My question here is which of 16 crystals that contain zinc reaches a band gap of 1.90 eV, with a tolerance of 0.10 eV. I answered it by calculating candidates one after another with r2SCAN in VASP. The geometries come from an earlier relaxation with PBE. The table below gives the mean atomic mass of every candidate, which was known before the search began.

```
candidate,mean atomic mass (u)
Zn2SiO4 (I4/mmm),31.83
ZnSiO3 (C2/m),28.29
InGaZnO4 (R3m),44.85
Zn2BrN (P3m1),56.17
Zn4Hg4TeSe3S4 (P3m1),97.29
Mg2Zn3O5 (I-4m2),32.47
Zn5TeSe4 (I-4m2),77.04
MgZnO2 (Ama2),30.42
ZnSnO2 (P-6m2),54.02
Y2Zn8InAg (Pmmm),76.96
ZnFeNiAu (Pmm2),94.22
TiZnBi2O6 (P4mm),62.72
ZnS (wurtzite),48.72
ZnAl2Se4 (I-42m),62.18
ZnCdTe2 (P-4m2),108.25
ZnCdHgTe3 (Cm),126.86
```

Among crystals that contain zinc, a higher mean atomic mass has mostly gone together with a smaller band gap in earlier results, and I let this guide my choice.

The first candidate is Y2Zn8InAg, with a band gap of 0.00 eV. The result is below the target. Moving to a lower mean atomic mass, I took ZnSiO3, at 28.29 u, which gives 3.30 eV. On a linear estimate, the target corresponds to a mean atomic mass of about 48.94 u. Among the candidates not yet tried, ZnS is closest with 48.72 u. Its result is 2.64 eV. Too high. The next choice is therefore TiZnBi2O6, with a higher mean atomic mass of 62.72 u. Its result is 1.89 eV. I stop here, since this crystal meets the target of 1.90 eV.